We want to find the biaxial strain in the (001) plane at which SiSn (C2/c) has a mean nearest-neighbour distance of 2.498 Å, give or take 0.001 Å. The runs use PBE in Quantum ESPRESSO. Keep in mind that calculations can be run only at -1, -0.5, 0, +0.5 and +1 %, so the answer has to be one of these settings.

At 0 %, the first calculation gives 2.506 Å. The result so far is too high, and stretching a crystal usually moves its atoms apart. On that basis the search continues with -1 %, which returns 2.497 Å. This is within the tolerance, so the search ends here.